Question: at which strain along [001] under uniaxial stress does ZnAl2Se4 (I-4) reach a volume per atom of 24.752 Å³, to within 0.010 Å³? The answer comes from PET-OMat-S calculations run in UPET. We only have calculations at -3, -2, -1 and 0 %, so those are the settings to choose from.

The first run, at 0 %, gives 24.862 Å³. The value so far is too high. Since stretching a crystal usually gives it more volume, the next setting to try is -1 %, which gives 24.788 Å³. Since the last step helped but not enough, we push on to -2 %, which gives 24.721 Å³. This search has no setting that works. The target of 24.752 Å³ sits between the results for -2 % and -1 %, which are next to each other among the available settings, and neither is close enough. Of the two, -2 % comes nearest with 24.721 Å³. A linear interpolation gives about -1.5 % for the target.

All runs mentioned so far are collected below, in the order they were carried out.

\begin{tabular}{lr}
\hline
strain (\%) & volume per atom (Å³) \\
\hline
0 & 24.862 \\
-1 & 24.788 \\
-2 & 24.721 \\
\hline
\end{tabular}